This search looked among 8 crystals that contain magnesium for one with a mean nearest-neighbour distance of 2.0727 Å, within 0.0200 Å, calculating one candidate after another with r2SCAN+rVV10 in the unnamed plane-wave code.

Each candidate's mean atomic mass, known beforehand, is given in the table below.

| candidate | mean atomic mass (u) |
|---|---|
| MgZnAl2Ga2O8 (Imm2) | 29 |
| MgMn2O8 (P-3m1) | 24 |
| CaMgSi2O6 (C2/c) | 22 |
| MgPbO3 (R3c) | 56 |
| MgCdTe2 (I-42d) | 98 |
| MgPb3O4 (P4/mmm) | 89 |
| Mg3ZnO4 (Cmmm) | 25 |
| MgBe3C8 (Immm) | 12 |

For crystals that contain magnesium, a higher mean atomic mass had mostly gone with a larger mean nearest-neighbour distance in earlier results, and this was used to decide which candidate to try.

The first candidate was CaMgSi2O6, with a mean nearest-neighbour distance of 1.7272 Å.

This was too low, so a crystal with a higher mean atomic mass came next: MgPbO3, whose mean atomic mass was 56 u. It gave 2.0631 Å.

That result was within the tolerance, and the search among the crystals ended with this one.